**A search of crystals that contain sulfur for a specified density**

Among 12 crystals that contain sulfur, one is sought whose density equals 3.875 g/cm³ within 0.200 g/cm³. The candidates are calculated one after the other with PET-OMAD-S+D3(BJ) in UPET.

The candidates are listed below together with their known mean atomic mass.

| candidate | structure | mean atomic mass (u) |
|---|---|---|
| CdZnS2 | P3m1 | 60 |
| WMoSeS3 | P3m1 | 76 |
| W3MoSe6S2 | P3m1 | 99 |
| AlCuS2 | I-42d | 39 |
| YBi2SbS6 | Cm | 82 |
| MgCdS2 | P3m1 | 50 |
| Cd2Hg2Te3S | Pm | 130 |
| ZnBeS2 | Pmc2_1 | 35 |
| Mg4TeSe2S | Pmm2 | 52 |
| Mg8Se5S3 | I4/mmm | 43 |
| W2Mo2TeSe6S | P3m1 | 99 |
| W2TeS3 | Pmn2_1 | 99 |

Earlier results for crystals that contain sulfur show that those with a higher mean atomic mass mostly have a higher density. This guides the choice of candidates.

Starting with W3MoSe6S2, the calculated density is 9.026 g/cm³. The result lies above the target. The next choice is therefore ZnBeS2, whose mean atomic mass of 35 u is lower. Its result is 3.574 g/cm³. The last two results suggest, by a linear estimate, a mean atomic mass of about 39 u. AlCuS2 is closest among those left, at 39 u. It yields 3.660 g/cm³. Since the value is too low, a candidate with a higher mean atomic mass is chosen, namely Mg8Se5S3 (43 u). The calculation gives 3.864 g/cm³. The search is thus complete: this crystal meets the requirement within the tolerance.